### Screening crystals that contain bismuth by formation energy

The task: among 11 crystals that contain bismuth, find one with a formation energy of -1.41 eV/atom, within 0.06 eV/atom. Each candidate is calculated in turn with PBE in VASP 6.6.1.

Below is the volume per atom of each candidate, taken from earlier calculations.

| candidate | volume per atom (Å³) |
|---|---|
| AlBiAsP (P3m1) | 28.402 |
| BiPO4 (Cmmm) | 11.934 |
| KTl2Bi (Heusler) | 34.155 |
| Hg3BiAs (Cmme) | 28.924 |
| Mg2Bi (P6/mmm) | 26.361 |
| TaBiSb2O10 (Pm) | 14.966 |
| PdPtSnBi (P-6m2) | 22.131 |
| La2Al3BiO9 (Cmmm) | 11.018 |
| Pt3Bi2 (P-3m1) | 22.879 |
| Y4InPd4Bi (P4/m) | 22.770 |
| VBiN2F2 (Cmmm) | 14.221 |

For crystals that contain bismuth, earlier results help. When the volume per atom is larger, the formation energy is mostly higher as well. The choice follows this trend.

First up: Hg3BiAs, with a formation energy of 0.15 eV/atom. Above target, so the search turns to a smaller volume per atom. TaBiSb2O10 has 14.966 Å³ and gives -1.43 eV/atom. The result matches -1.41 eV/atom within the tolerance. The search among the crystals stops here.